The question here is at which biaxial strain in the (100) plane the strain normal to the plane of BiVO4 (I4_1/amd) reaches -0.89 %, within 0.10 %, and calculations with HSE06 in VASP are used to answer it. Only the settings -1.6, -0.8, +0.8 and +1.6 % are open to calculation, which means that the value in question has to be located within this fixed set.

Starting at -0.8 %, one obtains 0.57 %. It is known that a crystal that is stretched in a plane usually gets thinner across it. With the current value too high, this fixes the side on which the search must continue, and the run with +0.8 % returned -0.56 %.

Taking the last two results as lying on a straight line gives an estimate of about +1.27 % for the target. The closest setting available is +1.6 %, where the calculation gives -1.09 %. The search therefore stops here. The target value -0.89 % lies between the results for the adjacent settings +0.8 % and +1.6 %, but both miss it by more than the tolerance allows. The better of the two is +1.6 %, with -1.09 %, while a straight line through both results meets the target at approximately +1.30 %.